Biaxial strain in the (001) plane required for a given in-plane stress of Tl3GeF7 (P4/mbm)

Question: at which biaxial strain in the (001) plane does the in-plane stress of Tl3GeF7 (P4/mbm) reach −0.7 GPa, within 0.1 GPa? Calculations with r2SCAN in VASP are used to answer it. Runs are possible only at the following settings: -1.6, -0.8, +0.8 and +1.6 %.

The search starts at −0.8 %, which gives −0.4 GPa. The current value is too high. Since more stretching needs more tensile stress, the next run moves to −1.6 %, which gives −0.8 GPa. The result matches −0.7 GPa within the tolerance. The search ends here. Between the runs, the interpolated setting for exactly −0.7 GPa is about −1.400 %.